### Finding a crystal with a given maximum zone-centre phonon frequency without LO shift among crystals of space group P-6

In this exercise, we search 11 crystals of space group P-6 for one with a maximum zone-centre phonon frequency without LO shift of 411.8 cm⁻¹, to within 8.0 cm⁻¹. Each candidate is calculated separately with MACE-MPA-0 in MACE. For every candidate, the mean atomic mass is known in advance. Here are the values:

\begin{tabular}{lr}
\hline
candidate & mean atomic mass (u) \\
\hline
Zr3Si3N8 & 34 \\
Zr3Co3SiGe2 & 69 \\
Ta3Co3SiGe2 & 99 \\
Mn3Pt3SbP2 & 104 \\
Zr2Ru2AsP & 82 \\
Ta3Ru3SiGe2 & 113 \\
Ta2VN3 & 76 \\
Ti3Co3Si2Ge & 50 \\
ZrTaN2 & 75 \\
LiMgPt4 & 135 \\
Nb3Co3Si2Ge & 65 \\
\hline
\end{tabular}

Among crystals of space group P-6, earlier results show the maximum zone-centre phonon frequency without LO shift mostly falling as the mean atomic mass rises: a higher mean atomic mass usually means a lower maximum zone-centre phonon frequency without LO shift. This guides the search.

The first candidate is Ta3Ru3SiGe2, and its maximum zone-centre phonon frequency without LO shift comes out as 379.7 cm⁻¹.

Since we are below the target, we move to a lower mean atomic mass and try Mn3Pt3SbP2, with a mean atomic mass of 104 u. This gives 330.7 cm⁻¹.

Unexpectedly, Mn3Pt3SbP2 lands further from the target than before. The mean atomic mass alone does not decide the result. We keep searching. We need a higher result, which points to a lower mean atomic mass. Zr2Ru2AsP, with 82 u, gives 317.5 cm⁻¹.

With Zr2Ru2AsP, the result moved the wrong way. The rule of thumb does not always hold, so other things besides the mean atomic mass matter. The search continues. We need a higher result, which points to a lower mean atomic mass. Nb3Co3Si2Ge, with 65 u, gives 410.1 cm⁻¹.

We are within the tolerance now, so the search stops here with this crystal after four runs.